I looked for a crystal with a density of 6.24 g/cm³, within 0.20 g/cm³, among 11 crystals of space group P4/nmm, working through them one at a time with PBEsol in the unnamed code.

The mean atomic mass was known beforehand for all candidates, and I have listed it in the table below.

```
candidate  mean atomic mass (u)
MgCdO2                    42.18
CdCoO2                    50.84
CdHgO2                    86.25
InMo                     105.38
HfInN2                    80.33
FeMo                      75.90
CaCdO2                    46.12
TiVAs                     57.91
AlAu                     111.98
Pb2SeS                   131.36
ZrInN2                    58.51
```

Among crystals of space group P4/nmm, a higher mean atomic mass has mostly gone with a higher density in earlier results, which helped decide which candidate to try.

To begin with I took Pb2SeS, which gave 8.05 g/cm³. That is too high, so next I took a crystal with a lower mean atomic mass: InMo, whose mean atomic mass is 105.38 u. It gave 9.42 g/cm³. InMo did not behave as the rule of thumb suggested and moved the result away from the target. Evidently the mean atomic mass is not the whole story, and I kept going. Since the result was above the target, I moved to ZrInN2, with a lower mean atomic mass of 58.51 u, and got 7.94 g/cm³. Since the result was above the target, I moved to MgCdO2, with a lower mean atomic mass of 42.18 u, and got 6.15 g/cm³. That makes this crystal the one being looked for, and the search stops here.